To find the strain along [111] under uniaxial stress that gives Zn8Ag5 (I-43m) a volume per atom of 15.11 Å³ (within 0.01 Å³), I ran VASP 6.6.1 with PBEsol at several settings. We can only run it at -3, -1.5, 0, +1.5 and +3 %.

At -3 %, the result was 14.96 Å³.

The value is too low. From physics, stretching a crystal usually gives it more volume. So the next run uses 0 %. The result is 15.11 Å³. This lies within the tolerance of the target. The search took two runs.